Among 11 crystals that contain calcium, a crystal with a density of 2.52 g/cm³, within 0.09 g/cm³, is sought. The candidates are calculated individually with PET-MAD-S 1.6 in UPET. Known values of mean atomic mass for the candidates are listed in the following table.

| candidate | structure | mean atomic mass (u) |
|---|---|---|
| Ca2SO | P4/mmm | 32 |
| CaPdBr6 | R-3 | 78 |
| CaSeO4 | I4_1/a | 31 |
| Ca4NbAsS8 | C2/m | 42 |
| CaB6 | Pm-3m | 15 |
| Ca2NF | P-3m1 | 28 |
| CaAgP | P-62m | 60 |
| Ca3SnTe4 | Pm-3m | 94 |
| Ca2ZrHfTe6 | P2_1/c | 112 |
| SrCa2F6 | P-3m1 | 31 |
| Sr2CaF6 | Immm | 37 |

Previous calculations on crystals that contain calcium show that a higher density is mostly found together with a higher mean atomic mass. The next candidate is chosen with this in mind.

1. For the first candidate, Sr2CaF6, the density comes out as 3.97 g/cm³.
2. The value lies above the target. Moving to a lower mean atomic mass, the next choice is Ca2NF (mean atomic mass: 28 u), with the result 3.02 g/cm³.
3. The result is too high, so a crystal with a lower mean atomic mass is taken next: CaB6, with a mean atomic mass of 15 u. It gives 2.48 g/cm³.

With this result inside the tolerance, the crystal is identified and the search stops.